Screening crystals that contain palladium by Young's modulus

We search 8 crystals that contain palladium for a Young's modulus of 149 GPa, with a tolerance of 8 GPa. Candidates are calculated one by one using MACE-MPA-0 in MACE.

Earlier calculations give the volume per atom for every candidate. These values are collected in the following table.

<table>
<tr><th>candidate</th><th>volume per atom (Å³)</th></tr>
<tr><td>Al2Ga2Pd7 (P-6m2)</td><td>15.9</td></tr>
<tr><td>Co3Ag5PdSn3 (P3m1)</td><td>17.0</td></tr>
<tr><td>NbPdSi (P-62m)</td><td>15.0</td></tr>
<tr><td>Co3Pd3Mo2 (Pmmm)</td><td>13.5</td></tr>
<tr><td>Pd3Pt3Sb2 (I-4m2)</td><td>17.0</td></tr>
<tr><td>Y3Zn2Pd (P4/mmm)</td><td>22.5</td></tr>
<tr><td>PdPtSiGe (P2_1)</td><td>15.8</td></tr>
<tr><td>MnNi9PdPt (P4mm)</td><td>11.9</td></tr>
</table>

Earlier results for crystals that contain palladium show that those with a larger volume per atom mostly have a lower Young's modulus. This guides the choice of the next candidate. We start with MnNi9PdPt and obtain a Young's modulus of 236 GPa. Since the value is above the target, the next choice is NbPdSi, whose volume per atom is larger at 15.0 Å³. The result is 202 GPa. This is too high, so the next candidate has a larger volume per atom: Co3Ag5PdSn3, with 17.0 Å³. It gives 32 GPa. Drawing a straight line through the last two results gives a volume per atom of about 15.6 Å³ for the target. Next, then, is PdPtSiGe (15.8 Å³), with 136 GPa. The search ends without a match. Based on the results so far and the search rule, the wanted crystal should have a volume per atom between 15.0 Å³ and 15.8 Å³, but none of the untried candidates falls in that range. The closest result came from PdPtSiGe, with 136 GPa.